# HfO2 (P4_2/nmc): the pressure at which a target volume per atom is reached

The volume per atom of HfO2 (P4_2/nmc) is to be brought to 10.96 Å³, within 0.03 Å³, by choice of the pressure. Runs at several settings are calculated with PBE in CP2K. Only the settings 0, 2.5, 5, 7.5 and 10 GPa can be used for the runs.

The search is started at 0 GPa, where 11.14 Å³ results. Because pressure lowers the volume per atom, a value that is too high indicates on which side the next setting should lie. The setting 5 GPa was taken and yielded 10.85 Å³. A straight line through the last two runs reaches the target at about 3.1 GPa. The nearest available setting, 2.5 GPa, gives 10.98 Å³. The result lies close enough to the target, and no further runs are needed. In total, three runs were made.